The aim here is to find the biaxial strain in the (001) plane at which the strain normal to the plane of Al4CuRu (P4/nmm) reaches 1.20 %, within 0.20 %. The calculations use PW91 in VASP 6.6.1. Only the settings -2, -1, +1 and +2 % were available for the calculations.

The search begins at -2 %, with a result of 2.66 %. The value so far is too high. Since a crystal that is stretched in a plane usually gets thinner across it, the next setting should lie on the side that corrects this, so we try -1 %, which gives 1.16 %. That is close enough to the target of 1.20 %, and the search stops after two runs. From interpolation between the runs, exactly 1.20 % corresponds to roughly -1.03 %.